## The density of states near the Fermi level across crystals that contain boron: a search for a set value

The task is to find which of 11 crystals that contain boron has a density of states near the Fermi level of 0.35 states/eV per atom, within 0.01 states/eV per atom. The density of states near the Fermi level is calculated for one candidate at a time with rSCAN in VASP. The calculations used structures previously relaxed with PBEsol. The following table lists the mean atomic mass, already known, for each candidate.

```
candidate          mean atomic mass (u)
MgInB2C2 (Pmm2)                    30.8
Ti2SnB (P6_3/mmc)                  56.3
EuB6 (Pm-3m)                       31.0
AlB2Sb2P (I-4m2)                   53.8
Nb2BAs (P6_3/mmc)                  67.9
LiAg2BN2 (I4/mmm)                  43.6
GdCoAgB2 (I-4m2)                   69.1
AlB3P4 (P3m1)                      22.9
Ni6Si2B (P-62m)                    46.6
B3Sb2N5 (R3m)                      34.6
HfTiB2 (Pmc2_1)                    62.0
```

Among crystals that contain boron, a higher mean atomic mass has in earlier results mostly gone with a higher density of states near the Fermi level, and the choice is made accordingly.

1. The first calculation, for HfTiB2, gives 0.45 states/eV per atom.
2. The result is too high. The next candidate therefore has a lower mean atomic mass: AlB2Sb2P, at 53.8 u, which gives 0.17 states/eV per atom.
3. Joining the two latest results by a straight line gives a mean atomic mass of roughly 59.1 u for the target. Among those left, Ti2SnB, with 56.3 u, lies nearest. Its result is 0.33 states/eV per atom.

The search ends without a match. Given the results so far and the rule that guided the search, the wanted crystal should have a mean atomic mass between 56.3 u and 62.0 u, yet none of the untried candidates falls in that interval. The closest result was that of Ti2SnB, at 0.33 states/eV per atom.